Target: a c-axis thermal expansion coefficient at 300 K of 6.6 ×10⁻⁶/K ± 0.3 ×10⁻⁶/K for ZnSe (wurtzite), by adjusting the pressure. Calculations: PET-OMAD-S, UPET 0.3.1. Runs are restricted to 0, 1, 2, 3 and 4 GPa, and no other settings can be requested.

We start at 0 GPa and obtain 8.8 ×10⁻⁶/K. 2 GPa is tried next and gives 4.7 ×10⁻⁶/K. It was the only direction left, because the first run used an extreme setting and its value was too high.

A linear estimate from the last two points puts the target near 1.1 GPa. We run at 1 GPa, the closest setting, and get 6.4 ×10⁻⁶/K. With this result inside the tolerance, the search is complete.